At which pressure does the density of CdCuS2 (P-4m2) attain 4.987 g/cm³, within a tolerance of 0.020 g/cm³? This question is addressed by PBE calculations in GPAW. Runs could be performed exclusively at 0, 2, 4 and 6 GPa, and no intermediate settings were considered.

The first run, at 0 GPa, gives 4.611 g/cm³. The value obtained so far is too low. Since pressure raises the density, the next run used 4 GPa, which gave 4.872 g/cm³. The straight line through the preceding two runs meets the target at roughly 5.8 GPa. At the nearest available setting, 6 GPa, the result is 4.987 g/cm³. This value lies within the tolerance, and the search therefore ends after three runs.